Selecting from films that contain oxygen by electron affinity

Calculations with PBEsol in Quantum ESPRESSO, done for one candidate at a time, are used to find which of 11 films that contain oxygen has an electron affinity of 1.670 eV, within 0.090 eV. From earlier calculations, the mean nearest-neighbour distance of every candidate is already known, as listed below.

| candidate | crystal structure | film | mean nearest-neighbour distance (Å) |
|---|---|---|---|
| GaInCu2O4(10-10) | P-3m1 | 10.9 Å | 1.89 |
| Y6Sc3Al3S4O14(11-20) | – | 8 Å, S at the surface | 2.03 |
| ZnSiO3(001) | C2/m | 22.1 Å | 1.77 |
| YAlO3(11-20) | R-3c | 7.9 Å | 1.93 |
| SrZnO2(001) | Pnma | 5.6 Å | 2.00 |
| YVPb2O6(010) | Amm2 | 9.3 Å | 1.97 |
| AlInO3(100) | C2/m | 12.6 Å | 1.85 |
| La2O3(001) | P-3m1 | 6.0 Å | 2.41 |
| ZnO(001) | rock salt | 4.3 Å | 2.11 |
| ZrTiO4(110) | C2/m | 10.9 Å | 1.90 |
| AlInCu2O4(010) | C2/m | 7.6 Å | 1.86 |

Guiding the choice is a trend seen in earlier results for films that contain oxygen: a larger mean nearest-neighbour distance mostly goes with a smaller electron affinity. The search begins with ZnSiO3(001), which gives 4.967 eV. Too high. Moving to a larger mean nearest-neighbour distance, the next choice is ZnO(001) (2.11 Å), which yields 4.441 eV. For La2O3(001), chosen for its larger mean nearest-neighbour distance of 2.41 Å after a result that was too high, the calculation gives 1.722 eV. Since the result falls within the tolerance of the target, this crystal is the answer and the search ends.